**The minimum direct gap of films with (11-20) faces that contain selenium: a screening for a specified value**

From a set of 10 films with (11-20) faces that contain selenium, a crystal with a minimum direct gap of 2.72 eV, within 0.06 eV, is to be found. For this, r2SCAN calculations in VASP 6.6.1 are carried out on one candidate after another. The table below lists the mean nearest-neighbour distance of each candidate, as obtained in earlier calculations.

```json
[
  {"candidate": "MgHgTeSe(11-20)", "crystal structure": "R3m", "film": "8.9 Å", "mean nearest-neighbour distance (Å)": 2.630},
  {"candidate": "MgHgSe2(11-20)", "crystal structure": "R3m", "film": "6.4 Å", "mean nearest-neighbour distance (Å)": 2.549},
  {"candidate": "Zn2TeSe(11-20)", "crystal structure": "P3m1", "film": "8.4 Å", "mean nearest-neighbour distance (Å)": 2.454},
  {"candidate": "HgSe(11-20)", "crystal structure": "wurtzite", "film": "6.6 Å", "mean nearest-neighbour distance (Å)": 2.620},
  {"candidate": "CdHgSeS(11-20)", "crystal structure": "R3m", "film": "4.3 Å", "mean nearest-neighbour distance (Å)": 2.508},
  {"candidate": "MgZnSeS(11-20)", "crystal structure": "P3m1", "film": "8.0 Å", "mean nearest-neighbour distance (Å)": 2.367},
  {"candidate": "Zn5Te4Se(11-20)", "crystal structure": "R3m", "film": "4.2 Å", "mean nearest-neighbour distance (Å)": 2.511},
  {"candidate": "Zn2CdSe3(11-20)", "crystal structure": "P3m1", "film": "4.1 Å", "mean nearest-neighbour distance (Å)": 2.411},
  {"candidate": "CdPbSeS(11-20)", "crystal structure": "P3m1", "film": "8.1 Å", "mean nearest-neighbour distance (Å)": 2.631},
  {"candidate": "Sn3Te2Se(11-20)", "crystal structure": "P-3m1", "film": "4.4 Å", "mean nearest-neighbour distance (Å)": 2.850}
]
```

Earlier results show a trend for films with (11-20) faces that contain selenium: those with a larger mean nearest-neighbour distance mostly have a smaller minimum direct gap. Candidates are chosen with this in mind.

The first calculation concerns HgSe(11-20). Its minimum direct gap comes out at 1.34 eV. The result lies below the target. Moving to a smaller mean nearest-neighbour distance, the next candidate is MgZnSeS(11-20) (2.367 Å), which gives 3.18 eV. From the last two results, a straight line gives a mean nearest-neighbour distance of about 2.430 Å as the estimate for the target. The candidate closest to it among those remaining is Zn2CdSe3(11-20) (2.411 Å), for which the calculation gives 2.63 eV. After three runs, the search ends without a crystal at the target of 2.72 eV. The results obtained and the search rule place the expected mean nearest-neighbour distance between 2.367 Å and 2.411 Å, but no candidate that remains untested lies in that range. The nearest value was recorded for Zn2CdSe3(11-20), at 2.63 eV.